At which pressure does the product of resistivity and mean free path of Hf (hcp) come to 13.478 ×10⁻¹⁶ Ω m², within 0.010 ×10⁻¹⁶ Ω m²? We answer this with PBEsol calculations in GPAW 26.7.0. Calculations are available only at 0, 1.5, 3 and 4.5 GPa.

The calculation at 1.5 GPa, the starting point, gives 13.513 ×10⁻¹⁶ Ω m². This is above the target, and a single run does not show which way to move, so a second run is made at 3 GPa. It gives 13.477 ×10⁻¹⁶ Ω m². With this, the search for 13.478 ×10⁻¹⁶ Ω m² is complete after two runs. An interpolation between the runs puts the setting for exactly 13.478 ×10⁻¹⁶ Ω m² at about 2.96 GPa.